Among 15 crystals that contain oxygen, one with a density of 6.22 g/cm³ within 0.10 g/cm³ is the goal. We compute the density candidate by candidate with SevenNet-l3i5 in SevenNet. We already know the mean atomic mass of every candidate and list it below.

| candidate | structure | mean atomic mass (u) |
|---|---|---|
| BaTiO3 | P3m1 | 46.6 |
| Sr2ZrHfO6 | Fm-3m | 54.1 |
| LaLuZr2O7 | Imma | 55.3 |
| MgO | wurtzite | 20.2 |
| La5AlO9 | P3m1 | 57.7 |
| AlCuSb4O12 | P2/m | 42.8 |
| Cd4SiSnO8 | P2/m | 51.7 |
| Sr2TeSeO6 | Pm | 47.8 |
| Al2Ga2GeO8 | C2/m | 30.3 |
| SrRuO3 | C2/m | 47.3 |
| Ba2SrZr3O9 | Amm2 | 52.0 |
| Ba3SrTa2O9 | P-3m1 | 67.0 |
| Sr2TiRuO6 | P4/mbm | 42.0 |
| Mg3Cu2O5 | I4/mmm | 28.0 |
| KLiNb2O6 | R3 | 32.8 |

The search draws on a trend among crystals that contain oxygen: in earlier results, those with a higher mean atomic mass mostly show a higher density.

1. A calculation for AlCuSb4O12, the first candidate, yields 6.04 g/cm³.
2. Since the value is too low, the search moves to BaTiO3, whose mean atomic mass is higher at 46.6 u. Its result is 5.46 g/cm³.
3. Against expectation, BaTiO3 lands further from the target. The mean atomic mass alone does not govern the result, so we keep searching. To raise the result, the next candidate is LaLuZr2O7, whose mean atomic mass of 55.3 u is higher. It gives 6.62 g/cm³.
4. From the last two results, a linear estimate places the target at a mean atomic mass of about 52.3 u. We choose Ba2SrZr3O9, whose mean atomic mass of 52.0 u is nearest, and obtain 5.67 g/cm³.
5. A straight line through the last two results puts the target at a mean atomic mass of about 53.9 u. Of the candidates left, Sr2ZrHfO6 comes nearest with 54.1 u, and it gives 6.20 g/cm³.

This meets the target of 6.22 g/cm³, so this crystal is the one sought.